Using r2SCAN+D3(BJ)-ATM in the unnamed plane-wave code, we searched for the biaxial strain in the (111) plane at which the in-plane stress of CaO (rock salt) came to 3.884 GPa, within 0.400 GPa. Because runs were possible at -1.6, -0.8, +0.8 and +1.6 % only, the search was restricted to this set of settings.

I started at −0.8 %, which gave −2.083 GPa. At this point the value was too low. From physics, more stretching needs more tensile stress. Following this, +0.8 % was run next and gave 1.972 GPa.

A straight line through the last two runs reached the target at about +1.55 %. The nearest available setting was +1.6 %, which gave 3.842 GPa. This was within the tolerance of the target, so the search ended.